Here I try to find, out of 11 crystals of space group I-4m2 that contain phosphorus, one whose elastic constant C11 is 94.0 GPa within 2.0 GPa. Each candidate is calculated separately with PET-OMAD-S in UPET.

Earlier calculations provide the formation energy for each candidate, as follows.

| candidate | formation energy (eV/atom) |
|---|---|
| BaGaCuP2 | -0.6196 |
| GaIn2Sb2P | -0.1065 |
| In2BBi2P | 0.3227 |
| In2BSb2P | 0.1826 |
| GaIn2P3 | -0.2503 |
| AlIn2As2P | -0.2702 |
| Al2InSbP2 | -0.2607 |
| Ga2InAsP2 | -0.2917 |
| B3PN2 | -0.6302 |
| Al2GaAs2P | -0.4299 |
| In5AsP2N2 | 0.0136 |

I chose candidates with this in mind: among crystals of space group I-4m2 that contain phosphorus, earlier results show that the elastic constant C11 is mostly lower where the formation energy is higher.

1. My first calculation is for In5AsP2N2 and gives 141.6 GPa.
2. That is too high, so I take a crystal with a higher formation energy next: In2BSb2P, with 0.1826 eV/atom. It gives 95.0 GPa.

It matches the target of 94.0 GPa, so the search ends with this crystal.